Aim of this experiment: find the biaxial strain in the (001) plane that brings the band gap of CsI (rock salt) to 3.82 eV (tolerance 0.01 eV). Method: PBEsol, as implemented in VASP. For this question, only the settings -3, -1.5, 0, +1.5 and +3 % are open to us in the runs.

We start at 0 % and obtain 3.89 eV. That is too high. With one run we cannot tell which way to go, so a second run is made at -3 %. It gives 3.97 eV. From a linear estimate through the two most recent runs, the target should lie at about +2.6 %. The next run is at +3 %, the nearest available setting, and gives 3.76 eV. The last two runs, joined by a straight line, point to roughly +1.3 %. At +1.5 %, the nearest setting available, the result is 3.82 eV. The result is within the tolerance, which completes the search. In total we made four runs.